Here we search for the biaxial strain in the (001) plane that brings the mean nearest-neighbour distance of Zr2HfTiO8 (P-1) to 2.0499 Å within 0.0020 Å, using MACE-MPA-0 in MACE. Keep in mind that runs are possible only at -3, -1.5, 0, +1.5 and +3 %.

We start at 0 % and obtain 2.0331 Å. At this point the value is too low. Recall that stretching a crystal usually moves its atoms apart. Following this, we move to +1.5 %, which gives 2.0417 Å. Drawing a straight line through the last two points, we expect the target at about +2.9 %. At +3 %, the nearest setting we can use, the result is 2.0503 Å. This is close enough to 2.0499 Å, so the search is complete after three runs.